The task is to locate the pressure for which the density of Ta2NbCo9 (P-3m1) equals 12.08 g/cm³, with a tolerance of 0.02 g/cm³. All runs use PBEsol in VASP 6.6.1. Runs can be carried out at 0, 2.5, 5, 7.5 and 10 GPa, and at no other settings.

Starting at 2.5 GPa, the calculation returns 11.93 g/cm³. Given that pressure raises the density, and that the present value is too low, the setting 7.5 GPa follows. Its result is 12.14 g/cm³. A straight line through the last two runs reaches the target at about 6.1 GPa. The nearest available setting is 5 GPa, which gives 12.04 g/cm³. The target 12.08 g/cm³ falls between the results for 5 GPa and 7.5 GPa, which are adjacent settings. Both miss the tolerance. Closest: 5 GPa, at 12.04 g/cm³. A straight line between the two results crosses the target near 6.0 GPa.